Which of 12 crystals that contain silicon reaches a minimum direct gap of 2.6 eV, within 0.2 eV? To answer this, the minimum direct gap is computed with PBEsol+U in VASP for one candidate at a time. For all candidates the mean atomic mass is known in advance, as the following table shows.

```
candidate,structure,mean atomic mass (u)
SiO2,Fd-3m,20.0
ZnSiO3,R-3,28.3
HfSi2SnO8,Immm,40.1
Zn2SiSnO6,R3,37.4
SnSiO4,F-43m,35.1
ZnAg2SiSe2S2,C2,66.4
ZnSiN2,P3m1,30.4
Si3GeO8,P2/m,23.7
ZnSiO3,Imm2,28.3
SiCO4,F-43m,17.3
TiSiO4,I-4m2,23.3
ZnSiAs2,I-42d,60.8
```

Since, among crystals that contain silicon, the minimum direct gap has mostly been smaller where the mean atomic mass is higher, the workflow takes this into account when choosing the next candidate.

Starting the search, SiO2 is calculated first and gives 5.5 eV. Since the result lies above the target, a crystal with a higher mean atomic mass is taken next: HfSi2SnO8, at 40.1 u, which gives 2.5 eV. With this value the crystal meets the requirement, and no further candidates need to be calculated.